We want to find, among 10 crystals of space group P-6m2, a crystal with a density of 11.05 g/cm³, allowing 0.30 g/cm³ either way. The density is calculated for one candidate after another with SCAN in GPAW 26.7.0. Here is the mean atomic mass of each candidate, known before the search begins.

```
candidate,mean atomic mass (u)
NbRuGe,88.87
TaNbC2,74.47
HfMoN2,75.61
ZrMoN2,53.80
LuY2ScO6,49.37
Sc2BeP2S,32.16
KSr2AsI2,90.51
CaLiAs,40.65
K2Be2SbAs,48.82
TiMoN2,42.96
```

Earlier results for crystals of space group P-6m2 show that those with a higher mean atomic mass mostly have a higher density. We can use this to guide our choice. First up is ZrMoN2, for which we obtain 8.09 g/cm³. Since the value falls short, we look for a higher mean atomic mass. TaNbC2 has 74.47 u, and its result is 11.21 g/cm³. We are now close enough to the target of 11.05 g/cm³, and this crystal is the one we wanted.